We search 12 crystals that contain silicon for one with an effective electron mass of 0.250 mₑ to within 0.010 mₑ. Candidates are calculated one after another using RPBE in GPAW 26.7.0. Prior to these calculations, the structures were relaxed with PBEsol.

For each candidate, the minimum direct gap from earlier calculations is given in the table below.

| candidate | structure | minimum direct gap (eV) |
|---|---|---|
| SiGePbN4 | I2_12_12_1 | 0.68 |
| SiGeSnN4 | I2_12_12_1 | 1.80 |
| Hf3Si2GeN8 | Pm | 2.09 |
| SnSiO4 | C2 | 3.16 |
| SiGeO4 | P2_1/c | 2.85 |
| Mg4SiGeSn2N8 | P1 | 1.93 |
| SiGeO4 | P-42_1m | 3.07 |
| Si2As3PO14 | P1 | 2.70 |
| SiO2 | rutile | 5.18 |
| Cd2SiGeO6 | R3 | 2.28 |
| Mg4Hf2SiGeN8 | P1 | 3.01 |
| ZrSi2GeO8 | I-4m2 | 1.61 |

Earlier results for crystals that contain silicon show a tendency for the effective electron mass to be larger when the minimum direct gap is larger. This is used to guide the selection.

For SiGeO4 (P-42_1m), the first candidate, the effective electron mass comes out as 0.349 mₑ. Because this is too high, the search moves to Cd2SiGeO6, a crystal with a smaller minimum direct gap of 2.28 eV. Its result is 0.246 mₑ. This value agrees with the target of 0.250 mₑ within the tolerance, so this crystal is the one looked for.